Using rev-vdW-DF2 in CP2K, we search for the pressure at which the mean nearest-neighbour distance of FeAs2 (Pnnm) equals 2.3179 Å, give or take 0.0040 Å. Since calculations could be done at 0, 5, 10 and 20 GPa only, the question must be answered among these values.

At 0 GPa, the starting point, the result is 2.3696 Å. With the value too high, the relevant fact is that pressure usually brings the atoms closer together. Accordingly the next run uses 10 GPa, giving 2.3191 Å. This is within the tolerance, so the search ends here.